Which of 11 crystals that contain gallium has a formation energy of -2.4800 eV/atom, within 0.0500 eV/atom? Calculations in MACE 0.3.16 with MACE-MPA-0 answer this, one candidate after another. The following table lists the volume per atom of the candidates. Each value is taken from earlier calculations.

```
candidate,structure,volume per atom (Å³)
LuGaO3,cubic perovskite,11.0
GaGeSbS4,I-4m2,21.9
Al5GaAs3N3,P3m1,16.0
Ga2Ru,Fddd,14.4
Ga3Sb2P,C222_1,26.3
Ga2InCuO4,P-6m2,12.4
GaAlN2,F-43m,11.2
Al2Ga4AsP5,P1,21.4
GaIn2BTe6,P-6m2,30.4
GaIn3As4,R3m,28.3
GaCuSe2,I-42d,22.7
```

Within crystals that contain gallium, crystals with a larger volume per atom mostly show a higher formation energy. This comes from earlier results. It guides which candidate we try.

The first candidate is GaAlN2. Its formation energy comes out at -0.9881 eV/atom. The value is too high. We therefore choose a crystal with a smaller volume per atom. That crystal is LuGaO3, with 11.0 Å³. It gives -2.4821 eV/atom. The result lies within the tolerance. So this is the crystal sought.